Adjustment of pressure to reach the required lattice parameter c of TeBr2 (rutile)

Objective: find the pressure at which the lattice parameter c of TeBr2 (rutile) reaches 3.859 Å, within 0.010 Å. Method: r2SCAN+D4 calculations in VASP 6.6.1. The set of permitted settings is 0, 1, 2 and 4 GPa. Runs outside this set are not possible.

The first run, at 2 GPa, gives 3.737 Å. Pressure usually shortens the lattice parameters. With the value too low, this points to 1 GPa as the next setting. Result: 3.795 Å. By a linear estimate, the target lies at about -0.1 GPa. Running at the nearest available setting, 0 GPa, gives 3.862 Å. The target of 3.859 Å is met within tolerance, and the search stops here.